### The formation energy across crystals of space group R3m that contain iodine and how to hit a target

Which of 14 crystals of space group R3m that contain iodine has a formation energy of -0.209 eV/atom, within 0.040 eV/atom? We calculate the formation energy for one candidate at a time with PBEsol in VASP 6.6.1.

From earlier calculations, we have the following values of mean nearest-neighbour distance for the candidates.

```
candidate   mean nearest-neighbour distance (Å)
ZnCdAsI                                    2.53
K2SI3Br3                                   2.82
K2IBrO6                                    1.98
BaCaI2F2                                   2.72
Rb2WI3Cl3                                  2.76
Cs2SI3Br3                                  2.88
Cd2PI                                      2.59
Hg2AsI                                     2.68
Cs2TeI3Cl3                                 2.96
K2TeI3Br3                                  3.00
Rb2SI3Br3                                  2.85
Mg2AsI                                     2.61
RbLuAsI                                    3.02
Ni2AsI                                     2.30
```

Among crystals of space group R3m that contain iodine, earlier results indicate that the mean nearest-neighbour distance and the formation energy tend to move in opposite directions. This is used to guide the choice. We begin with Rb2WI3Cl3, whose formation energy comes out as -1.095 eV/atom. The value falls short, so we move to Ni2AsI, with a smaller mean nearest-neighbour distance of 2.30 Å, and obtain 0.067 eV/atom. A linear estimate through the two most recent results gives a mean nearest-neighbour distance of about 2.41 Å. Of the candidates still available, ZnCdAsI lies nearest at 2.53 Å, and its result is -0.231 eV/atom. So this crystal is the one sought, found in three runs.